**BaZrAl2O6 (R32): finding the right pressure for a target lattice parameter c**

So for BaZrAl2O6 (R32), we're looking for the pressure where the lattice parameter c comes out at 13.013 Å, within 0.020 Å. The runs are PBE, done in GPAW 26.7.0. The choices are 0, 4, 8 and 12 GPa. Those are the only settings we can run.

Let's begin at 0 GPa. We get 13.316 Å. Right now we are too high. Here is the physics: pressure usually shortens the lattice parameters. That points to 4 GPa. The result is 13.177 Å. Draw a straight line through the last two runs. It hits the target at about 8.7 GPa. The nearest setting we can use is 8 GPa. There we get 13.056 Å. That step went the right way, but not far enough. So we go further, to 12 GPa. We get 12.949 Å. We cannot meet the target of 13.013 Å with any setting. The two neighbours 8 GPa and 12 GPa bracket it. Each one misses. The closer one is 8 GPa, at 13.056 Å. Straight-line interpolation gives about 9.6 GPa.